Which of 12 crystals that contain lead has a band gap of 1.5 eV, within 0.1 eV? The band gap is calculated for one candidate at a time with MS2 in VASP. The geometries come from an earlier relaxation with PBEsol. Below, each candidate is listed with its mean atomic mass, which is known beforehand.

```
candidate,structure,mean atomic mass (u)
Si3Sn4Pb9,P3m1,151.49
Si5Ge2Pb5,Pmm2,110.14
Re6GePbC2,P4/mmm,142.11
Ti5NiSiPbB,Pm,60.46
BaSr2Sn4PbO12,P4/mmm,59.33
CdPbTe2,P4/mmm,143.70
CaTi2PbO6,I-42m,43.90
Si4PbC5,I-4,37.96
Pb2SeS,Fd-3m,131.36
SnPbF4,R-3m,66.98
PbTiO3,P4mm,60.61
BaSn2PbO6,I4mm,67.79
```

In earlier results for crystals that contain lead, mean atomic mass and band gap have mostly moved in opposite directions, a higher mean atomic mass going with a smaller band gap. This helps decide which candidate to try. The search starts with Si5Ge2Pb5, whose band gap comes out as 0.0 eV. Since the value is too low, the search turns to a lower mean atomic mass, choosing BaSr2Sn4PbO12 (59.33 u). It gives 1.7 eV. Joining the last two results with a straight line points to a mean atomic mass of roughly 65.31 u. Of those left, SnPbF4, at 66.98 u, is nearest. It gives 3.3 eV. The result for SnPbF4 moved away from the target, against the rule of thumb, so the mean atomic mass is not all that counts. The search continues. Since the value is too high, the search turns to a higher mean atomic mass, choosing BaSn2PbO6 (67.79 u). It gives 1.5 eV. That matches the target of 1.5 eV, and the search stops with this crystal.